The target is a strain normal to the plane of −0.93 % for AlB2N3 (I-4m2), within 0.09 %. The setting to vary is the biaxial strain in the (001) plane. Each run uses revPBE in VASP 6.6.1. We can run the calculation at -1.6, -0.8, +0.8 and +1.6 % only.

We begin at +0.8 % and get −0.44 %.

The current value is too high. Physics tells us that a crystal that is stretched in a plane usually gets thinner across it. This points to +1.6 %, which gives −0.88 %. This meets the target −0.93 %. No further runs are needed.